Selection from crystals that contain oxygen by effective electron mass

Among 11 crystals that contain oxygen, a crystal with an effective electron mass of 0.463 mₑ, within 0.050 mₑ, is sought. Each candidate is calculated in turn with vdW-DF-cx using SIESTA. Values of band gap for all candidates are available from previous calculations:

```
candidate          band gap (eV)
LaY3I4O4 (I4mm)             3.32
NaLiTaNbO6 (R3)             3.02
ScInO3 (C2/m)               2.66
TiO2 (P6_222)               3.48
BaCaSn2O6 (P4mm)            0.55
YClO (P4/nmm)               4.97
GeSnO3 (C2/m)               0.62
Ta2O5 (C2/c)                3.07
Cu3AgO2 (R-3m)              0.65
Mg3Cd2O5 (I4/mmm)           0.86
ZrHfPb2O6 (I4mm)            2.25
```

Among crystals that contain oxygen, those with a larger band gap have mostly had a larger effective electron mass in earlier results, and the search uses this as a guide.

1. Candidate 1 is TiO2, and the result is 1.186 mₑ.
2. Since the value exceeds the target, a crystal with a smaller band gap is chosen next. This is Cu3AgO2, at 0.65 eV, which gives 0.776 mₑ.
3. With the result too high, the search turns to a smaller band gap. BaCaSn2O6, with 0.55 eV, gives 0.164 mₑ.
4. With the result too low, the search turns to a larger band gap. GeSnO3, with 0.62 eV, gives 0.447 mₑ.

The search ends here, since this crystal meets the target within the tolerance.